To find out which biaxial strain in the (001) plane brought the strain normal to the plane of MnFe3Ni12 (P4/mmm) to -1.612 % (within 0.200 %), I did a series of calculations in SevenNet with SevenNet-0. Runs were possible at -1.6, -0.8, +0.8 and +1.6 % and at no other settings.

My first run was at +0.8 %. It gave -1.097 %.

With the result too high, I used the fact that a crystal that is stretched in a plane usually gets thinner across it to pick the side of the next step. +1.6 % gave -2.231 %.

The target of -1.612 % could not be reached with the available settings. It sat between the results for the adjacent settings +0.8 % and +1.6 %, neither of which was within the tolerance. +0.8 % was the closer one, at -1.097 %, and linear interpolation suggested about +1.16 %.